At which biaxial strain in the (11-20) plane does the volume per atom of Ru4SiGe3 (R3) reach 14.10 Å³, within 0.04 Å³? This is answered here by calculations with PBE in GPAW 26.7.0. For reference, the available settings are -2, -1, 0, +1 and +2 %, and no others.

The first run, at 0 %, gives 14.28 Å³.

It is known that stretching a crystal usually gives it more volume. With the current value too high, the next setting to try is -1 %, which yields 14.10 Å³. With this, the target of 14.10 Å³ is reached within the tolerance, and no further runs are needed.